Using Quantum ESPRESSO 7.5 with r2SCAN, we change the biaxial strain in the (0001) plane for BP (P6_3/mmc) until its minimum direct gap lies within 0.01 eV of 1.08 eV. All crystal structures had been relaxed with r2SCAN+rVV10 before these calculations. Only -1.5, -0.75, 0, +0.75 and +1.5 % are available as settings for the runs.

A first calculation at 0 % yields 1.05 eV.

The value falls short of the target. To find the direction, a second run is made at +0.75 %. It gives 1.08 eV. That meets the target 1.08 eV within the tolerance. Search complete after two runs.